Screening crystals with the zinc-blende structure for a target volume per atom

To find a crystal among 8 crystals with the zinc-blende structure whose volume per atom equals 27.4 Å³ within 0.7 Å³, we calculated the volume per atom candidate by candidate using PBE in VASP 6.6.1. The known values of the mean atomic mass for the candidates are collected in the following table.

```
candidate  mean atomic mass (u)
NiO                        37.3
BC                         11.4
TaF                       100.0
HgS                       116.3
NaRu                       62.0
CaF                        29.5
TiBr                       63.9
CoC                        35.5
```

For crystals with the zinc-blende structure, a higher mean atomic mass has mostly been found alongside a larger volume per atom in earlier results, which informed the order in which candidates were examined.

1. For the first candidate, NiO, we obtain a volume per atom of 11.3 Å³.
2. As the value lies below the target, the search continued with TaF, which has a higher mean atomic mass of 100.0 u and gives 15.0 Å³.
3. The value falls short of the target, and we therefore selected HgS, whose mean atomic mass of 116.3 u is higher. Its calculation gives 27.0 Å³.

This candidate is accordingly the crystal in question, which brought the search to an end.